Runs with revTPSS in VASP 6.6.1 determine at which share of Al replaced by Cd the density of states near the Fermi level of Al5W3 (Pmmm) comes to 0.52 states/eV per atom, within 0.01 states/eV per atom. The underlying structures come from a prior relaxation with r2SCAN. The available settings are limited to 0, 5, 10 and 20 %.

At 5 %, the first run yields 0.55 states/eV per atom. Too high, and the direction is not yet known. A probe at 10 % gives 0.59 states/eV per atom. A linear estimate from the last two runs gives about 1.2 %. The closest setting available is 0 %, which yields 0.52 states/eV per atom. This satisfies the target within tolerance, and the search ends.